For BiSCl (Pnma), I'm looking for the biaxial strain in the (001) plane that gives a volume per atom of 25.384 Å³ ± 0.010 Å³, using PBE+D3(BJ) in VASP. The runs are limited to the following settings: -1, -0.5, 0, +0.5 and +1 %.

First run at 0 %: 25.277 Å³.

Stretching a crystal usually gives it more volume. Given that the value is too low, +0.5 % is the sensible next setting, and it gives 25.349 Å³.

The value is closer but not there yet, so +1 % is next. It gives 25.412 Å³.

This search ends without a match. The target, 25.384 Å³, falls between the results for the neighbouring settings +0.5 % and +1 %, and neither is close enough. +1 % comes nearest, with 25.412 Å³. A linear estimate puts the target at roughly +0.78 %.

Here are all the runs described above, in the order they were made.

```
strain (%)  volume per atom (Å³)
0                         25.277
0.5                       25.349
1                         25.412
```